## How the biaxial strain in the (0001) plane changes the minimum direct gap of Al2SbP (R3m)

The target is a minimum direct gap of 0.464 eV for Al2SbP (R3m). A deviation of up to 0.006 eV is acceptable. We change the biaxial strain in the (0001) plane and calculate with revPBE in FLEUR. All structures had been relaxed in advance. That relaxation used PBEsol, a different method. Only the following settings can be chosen for a run: -1.6, -0.8, 0, +0.8 and +1.6 %.

At 0 %, the first calculation yields 0.498 eV. The target is lower than this. With only one run, the direction is unknown. So we also calculate at -1.6 %, which yields 0.553 eV. The last two runs define a straight line. That line hits the target near +0.99 %. We run at +0.8 %, the nearest setting, and obtain 0.464 eV. The result is close enough to the target of 0.464 eV. We can stop the search now.